Out of 14 films that contain aluminium, the goal is one with an electron affinity of 3.37 eV, within 0.10 eV. Candidates are calculated one after another with HSE06@PBE in GPAW. Before these calculations, the structures had been relaxed with a different method, PBEsol.

The band gap of every candidate is available from previous calculations, listed below.

```
candidate          crystal structure    film  band gap (eV)
AlGa3In2N6(10-10)               P31m   4.9 Å            1.9
Al2GaInP4(010)                    Cm   9.8 Å            1.7
LiAlBr4(100)                    Cmmm  16.8 Å            2.0
NbAlO4(001)                     C2/m  18.5 Å            5.3
Al3SbAsP(010)                     Cm   8.2 Å            1.7
YAlO3(11-20)                    P3m1   8.3 Å            4.3
Y2AlGaN4(010)                     Cm   7.0 Å            2.6
InAlN2(100)                   Pmn2_1   9.9 Å            2.4
AlBN2(11-20)                    P3m1   8.6 Å            3.9
AlGaSe3(010)                      Cm   3.8 Å            1.8
Al2GaP3(100)                    Imm2   5.8 Å            1.1
Ga3AlN4(010)                      Cm   7.9 Å            3.2
AlIn2As3(11-20)                 P3m1   4.2 Å            2.3
AlIn3N4(11-20)                  P3m1   5.1 Å            1.4
```

Looking at earlier results for films that contain aluminium, the ones with a larger band gap mostly show a smaller electron affinity, so the band gap serves as a guide in the choice.

1. Starting with Al3SbAsP(010), the result is 3.99 eV.
2. Too high. A larger band gap should help, so InAlN2(100) is next, with a band gap of 2.4 eV, and it gives 3.94 eV.
3. The result is above the target, so I moved to a crystal with a larger band gap, namely Ga3AlN4(010) (3.2 eV). That gives 3.44 eV.

So this crystal is the one, found after three runs.